Calculations with LDA in GPAW are performed on one candidate at a time to find which of 11 crystals of space group P3_121 has a band gap of 4.77 eV, within 0.20 eV. The calculations were carried out on structures that had already been relaxed with PBEsol. The following table gives the mean atomic mass of every candidate, which is known in advance.

| candidate | mean atomic mass (u) |
|---|---|
| HgS | 116.33 |
| Te | 127.60 |
| BeH2 | 3.68 |
| BeCl2 | 26.64 |
| Al2O3 | 20.39 |
| Se | 78.97 |
| HgTe | 164.09 |
| SrLi2SiO4 | 24.20 |
| GeO2 | 34.88 |
| B2O3 | 13.92 |
| CdF2 | 50.14 |

In earlier results for crystals of space group P3_121, crystals with a higher mean atomic mass were mostly found to have a smaller band gap, and this was taken into account in choosing the next candidate. The first candidate is HgTe, for which a band gap of 0.00 eV is obtained. The value is too low, and Se, having a lower mean atomic mass of 78.97 u, is therefore examined. It gives 0.31 eV. The result lies below the target. Accordingly, BeH2, whose mean atomic mass of 3.68 u is lower, is calculated next and gives 6.42 eV. Linear estimation based on the previous two results points to a mean atomic mass of about 24.01 u. Accordingly, SrLi2SiO4, with 24.20 u, is calculated next, giving 4.65 eV. This crystal meets the target within the tolerance and is thus the one being looked for.